Calculations with GPAW at the PBE+D3(BJ) level were carried out candidate by candidate to find which of 9 crystals of space group P3m1 that contain arsenic has a minimum direct gap of 0.773 eV within 0.080 eV.

For each candidate, the table below gives the volume per atom obtained in earlier calculations.

| candidate | volume per atom (Å³) |
|---|---|
| AlGa2As3 | 23.051 |
| Al3AsP2 | 21.111 |
| AlGaInAs3 | 24.710 |
| CuAsPCl | 18.250 |
| AlB2Sb2As | 19.500 |
| Al3SbAs2 | 24.784 |
| In3AsP2 | 26.368 |
| Ga3AsP2 | 21.462 |
| Al3As2P | 21.947 |

Earlier results for crystals of space group P3m1 that contain arsenic show that those with a larger volume per atom mostly have a smaller minimum direct gap. This guides the choice among the candidates.

1. We began with In3AsP2, whose minimum direct gap comes out as 0.214 eV.
2. The value lies below the target, and the next candidate, AlGaInAs3, has a smaller volume per atom of 24.710 Å³. It yields 0.223 eV.
3. As the result is too low, AlGa2As3 was taken next because of its smaller volume per atom, 23.051 Å³, and it gives 0.754 eV.

As this value agrees with 0.773 eV within the tolerance, this is the crystal sought, and the search ends here.